For GeSnSe2S2 (single layer), the strain along a shortest lattice vector under uniaxial stress that brings the ionisation energy to 6.26 eV within 0.02 eV was sought through calculations with LDA in VASP 6.6.1. Prior to these calculations, the structures were relaxed with r2SCAN. The settings available for the runs are limited to -2.4, -1.2, 0, +1.2 and +2.4 %.

The first run, at +2.4 %, gave 6.35 eV. With the first run placed at the end of the range and its value found to be too high, the settings on one side were excluded. The calculation at 0 % followed and gave 6.16 eV.

According to a straight line through the two latest results, the target lies at about +1.3 %. At +1.2 %, the nearest possible setting, 6.26 eV was obtained. As this falls within the tolerance, no further settings were examined.